**Finding the biaxial strain in the (001) plane that gives K4Li2AsP (Amm2) a chosen band gap**

At which biaxial strain in the (001) plane does the band gap of K4Li2AsP (Amm2) reach 0.67 eV, within 0.01 eV? Calculations with PBE in VASP answer this. Calculations are available only at -3, -1.5, 0, +1.5 and +3 %.

At 0 %, the first run gives 0.76 eV. A second run is needed to find the direction, as the value is too high. At +1.5 % it gives 0.71 eV. Through the last two results, a straight line meets the target at about +2.7 %, so the next run is at +3 %. It gives 0.66 eV. The result is within the tolerance, and no further run is needed.